Picking a crystal by Debye temperature among crystals of three elements

Using SIESTA with AM05, candidates from 12 crystals of three elements are calculated one by one until the Debye temperature matches 519 K within 20 K. Known in advance is the mean atomic mass of each candidate, as listed here:

| candidate | mean atomic mass (u) |
|---|---|
| Cd2TeSe (P3m1) | 107.85 |
| GaIn3P4 (P-43m) | 67.26 |
| GaBP2 (P-4m2) | 35.62 |
| Cu2PbS2 (I4/mmm) | 79.68 |
| Cs3KAu4 (Im-3m) | 153.21 |
| MgSnN2 (R3m) | 42.76 |
| NbCu3S4 (P-43m) | 51.47 |
| CsK2P (Heusler) | 60.52 |
| GaBN2 (P-4m2) | 27.14 |
| TiSiO4 (F-43m) | 23.32 |
| BaSnO3 (cubic perovskite) | 60.81 |
| MgIn2O4 (spinel) | 45.42 |

Among crystals of three elements, earlier results show that a higher mean atomic mass mostly goes with a lower Debye temperature. We use this to choose the next candidate.

The first candidate is NbCu3S4, with a Debye temperature of 306 K. The result is too low, so the search moves to a lower mean atomic mass. For GaBN2, with 27.14 u, the value is 941 K. The last two results, joined by a straight line, point to a mean atomic mass of about 43.31 u. Of those left, MgSnN2 with 42.76 u is nearest. It yields 442 K. Next, a linear estimate from the last two results gives a mean atomic mass of about 40.35 u, so GaBP2 (35.62 u) is calculated. It gives 622 K. No untried candidate has a mean atomic mass between 35.62 u and 42.76 u, which is where the results so far and the search rule place the wanted crystal. With that, the search is over after four runs. The nearest value came from MgSnN2: 442 K.